The question for SiGeN2O (P2_1) is at which biaxial strain in the (100) plane its band gap reaches 3.17 eV, within 0.04 eV. We answer it with PBE calculations in VASP 6.6.1. The available settings are -3, -1.5, 0, +1.5 and +3 %, and any answer must come from this list.

The search begins at 0 %, with a result of 3.64 eV.
This is too high. A single run says nothing about which way the value moves, so we tried -3 % as well and got 3.85 eV.
The direction was wrong. On the other side, at +1.5 %, the result is 3.41 eV.
The last two runs define a straight line that crosses the target at about +4.0 %. At +3 %, the closest setting we can use, the result is 3.15 eV.
The value is within the tolerance, and we stopped the search at this point, after four runs in total.